This search looks for an ionisation energy of 5.08 eV, within 0.07 eV, among 8 films with (010) faces, calculating one candidate at a time with r2SCAN in VASP. The crystal structures were relaxed beforehand with PBEsol.

The table lists the band gap for each candidate, taken from earlier calculations.

```
candidate        crystal structure    film  band gap (eV)
ZrO2(010)                     Pnma   4.0 Å          5.309
CdHg2Te3(010)                 Imm2  20.8 Å          0.645
Pb4Te2SeS(010)                C2/m   4.4 Å          1.623
InAlN2(010)                 Pna2_1  16.6 Å          1.771
Sr2ZnWO6(010)               P2_1/c   8.4 Å          2.568
Al3GaSb3P(010)                  Cm  10.6 Å          0.748
SnPb2TeSe2(010)               Immm  13.1 Å          0.526
NaHO(010)                   P2_1/m   6.7 Å          3.231
```

Earlier results for films with (010) faces show that a larger band gap mostly goes with a higher ionisation energy. This guides the choice.

1. The first run, on InAlN2(010), yields 5.79 eV.
2. This is too high, so the next candidate has a smaller band gap: Al3GaSb3P(010), at 0.748 eV. It gives 5.11 eV.

This is the crystal the search was looking for.